**Selection of single layers by minimum direct gap**

The aim is to identify, among 12 single layers, a crystal whose minimum direct gap is 1.251 eV within 0.060 eV. Calculations with PBE+D4 in CP2K are performed on one candidate at a time. The table below lists the mean nearest-neighbour distance of every candidate, taken from earlier calculations.

```
candidate   mean nearest-neighbour distance (Å)
BiSbTe3                                    3.06
Bi3SbTe6                                   3.07
Bi2Se3                                     2.91
Al4TeSe2S                                  2.44
InSbSe3                                    2.78
CdCl2                                      2.66
Bi2Te3                                     3.10
Bi4Te2Se3S                                 2.94
Bi2S3                                      2.68
InBi2SbS6                                  2.67
InBi2SbSe6                                 2.81
Al2SeS                                     2.38
```

Among single layers, previous calculations indicate that a larger mean nearest-neighbour distance generally accompanies a smaller minimum direct gap. The search is directed accordingly.

Starting with Bi2S3, the calculated minimum direct gap amounts to 1.572 eV. As the result is too high, InSbSe3 is chosen next, its mean nearest-neighbour distance of 2.78 Å being larger. It produces 1.288 eV. The result matches the target of 1.251 eV, so this crystal is the one sought, found after two runs.